Finding the strain along [0001] under uniaxial stress at which Mo2N (R-3m) reaches a given Fermi velocity

The target is a Fermi velocity of 4.16 ×10⁵ m/s for Mo2N (R-3m), within 0.01 ×10⁵ m/s, and the setting to find is the strain along [0001] under uniaxial stress. The runs used PBE in VASP. The crystal structures had been relaxed with PBEsol before these calculations. We can only run the calculations at -0.75, 0, +0.75 and +1.5 %.

Starting at +1.5 % gives 4.05 ×10⁵ m/s. With the first run at the limit of the range giving a value that was too low, every remaining setting lies on one side of it. Next in line was +0.75 %, which gave 4.07 ×10⁵ m/s. Since the last step helped but not enough, the next setting is -0.75 %, which gives 4.15 ×10⁵ m/s. This meets the target of 4.16 ×10⁵ m/s within the tolerance, and the search stops after three runs.